I wanted to know at which biaxial strain in its plane the mean nearest-neighbour distance of ZrTiTe2N (single layer) would come to 2.532 Å, within 0.001 Å. This was worked out with MACE-MPA-0 calculations in MACE. For this question, the available settings were -0.75, 0, +0.75 and +1.5 %, and each run used one of these values.

The first setting tried was 0 %, and the result was 2.520 Å. At this point the value was too low. From physics, stretching a crystal usually moves its atoms apart. Following this, +0.75 % was run next and gave 2.526 Å. The last two runs, joined by a straight line, pointed to about +1.50 %. Since the nearest available setting was +1.5 %, the run was made there. It gave 2.532 Å. Since this lay within the tolerance, no further runs were needed, and three runs had been made in total.

The runs were recorded in the table below in the same order as they were made.

```
strain (%)  mean nearest-neighbour distance (Å)
0                                         2.520
0.75                                      2.526
1.5                                       2.532
```